Using PBEsol in VASP, we seek the pressure for which the lattice parameter c of Al3Pt2 (P-3m1) comes to 5.1379 Å, allowing a tolerance of 0.0070 Å. Runs were possible at 0, 5, 10 and 20 GPa and at no other settings, which limits the question to these points.

We begin at 0 GPa, which yields 5.1826 Å. The value so far was too high. Because pressure usually shortens the lattice parameters, the next run used 5 GPa, which gave 5.1397 Å. This lies within the tolerance, so the search ends here.